SiGeSnN4 (Pm): finding the biaxial strain in the (100) plane that gives the wanted density

Question: at which biaxial strain in the (100) plane does the density of SiGeSnN4 (Pm) reach 5.311 g/cm³, within 0.009 g/cm³? Calculations with MACE-MPA-0+D3(BJ) in MACE are used to find out. Runs can be done only at -4.5, -3, -1.5 and 0 %.

First run at 0 %: 5.217 g/cm³. Current value too low. As stretching a crystal usually lowers its density, -1.5 % is the setting to try now. It gives 5.316 g/cm³.

This meets the target of 5.311 g/cm³. Search ends. Interpolation between the runs puts exactly 5.311 g/cm³ at about -1.42 %.